The task is to find, among 8 crystals of three elements, a crystal with a density of 4.200 g/cm³, within 0.100 g/cm³. Candidates are calculated one at a time with LDA in SIESTA 5.4.2. The candidates and their known mean atomic mass are as follows.

```
candidate,structure,mean atomic mass (u)
ZrIN,Pmmn,77
CaInAs,P6_3/mmc,77
Sc3AlN,Pm-3m,35
SrPdAs,P6_3/mmc,90
Ga2PbO4,Ama2,59
GaIn3As4,R3m,89
TaAgO3,cubic perovskite,67
BaSO4,Cmcm,39
```

The choice of candidates follows a trend seen in earlier results for crystals of three elements, where a higher mean atomic mass mostly goes with a higher density.

First, Sc3AlN is calculated. Its density is 3.581 g/cm³. Since the value falls short of the target, a crystal with a higher mean atomic mass is chosen next. This is BaSO4, at 39 u, which gives 4.051 g/cm³. With the result too low, the search turns to a higher mean atomic mass. Ga2PbO4, with 59 u, gives 6.708 g/cm³. Outcome of the screening: no match. Expected range of mean atomic mass, from the results and the search rule: 39 u to 59 u. Untried candidates in that range: none. Closest computed value: 4.051 g/cm³, for BaSO4.